This section searches 8 crystals of three elements for one with a Drude plasma energy of 8.2 eV. A deviation of 0.1 eV is allowed. Each candidate is calculated separately with r2SCAN in the unnamed plane-wave code.

Earlier calculations provide the Fermi velocity of all candidates. These values are listed below.

```
candidate  structure  mean Fermi velocity (×10⁵ m/s)
CoNiGe2       P4/mmm                             5.9
NiCuRu2         P3m1                             3.3
TaAl2Ru        I-4m2                             4.8
PtRhRu2         P4mm                             5.0
TiAlRu2      Heusler                             3.4
In2CuAu        P-3m1                            10.3
In2CuIr       P4/mmm                             4.6
Ta2PtW        P4/mmm                             4.1
```

Among crystals of three elements, a higher Fermi velocity mostly goes with a higher Drude plasma energy. This is known from earlier results. It helps us choose the next candidate. For the first run, I chose In2CuIr. Its calculated Drude plasma energy is 4.8 eV. The value lies below the target. A crystal with a higher Fermi velocity is therefore next. This is In2CuAu, at 10.3 ×10⁵ m/s. The result is 8.2 eV. The result lies within the tolerance. This crystal is the answer, found after two runs.